**A screen of crystals that contain nickel for a chosen net spin moment per atom**

The task is to find, among 16 crystals that contain nickel, a crystal with a net spin moment per atom of 2.059 μB, within 0.090 μB. Each candidate is calculated in turn with r2SCAN in VASP 6.6.1.

Earlier work has given us the mean nearest-neighbour distance for all candidates, shown in the following table.

```
candidate             structure  mean nearest-neighbour distance (Å)
MnFeCo2Ni4                 Pmm2                               2.4768
Zn2Ni5Cu                 I4/mmm                               2.4965
V2NiPt5Si8                   Pm                               2.4049
ZrHfCoNi3Si4                 P2                               2.3694
MnFe2CoNi6Pd6              I4mm                               2.5337
FeCoNi2                      Pm                               2.4429
Co2NiPt12                  I4/m                               2.7137
Fe6NiPt                   P-6m2                               2.5394
Fe12CoNiPt2              I4/mmm                               2.4941
NaNiF3         cubic perovskite                               2.1230
NiBiO3                     Imma                               2.0399
Mg2ZnNiF8                   P-1                               1.9826
VNiP               half-Heusler                               2.3490
Fe2Ni                 CdI2 type                               2.5049
NiCu2SnS4                   I-4                               2.2782
TiAl8CoNi4                 P2/m                               2.4338
```

We let earlier results for crystals that contain nickel guide the choice. In those, the ones with a larger mean nearest-neighbour distance mostly have a larger net spin moment per atom. For FeCoNi2, the first candidate, we obtain 1.506 μB. We need to go up, so we try a larger mean nearest-neighbour distance: Fe6NiPt at 2.5394 Å, which gives 2.340 μB. Linear estimate from the last two results: a mean nearest-neighbour distance of about 2.5069 Å. The nearest remaining candidate is Fe2Ni, with 2.5049 Å, and it gives 2.105 μB. This is close enough, so the search ends with this crystal after three runs.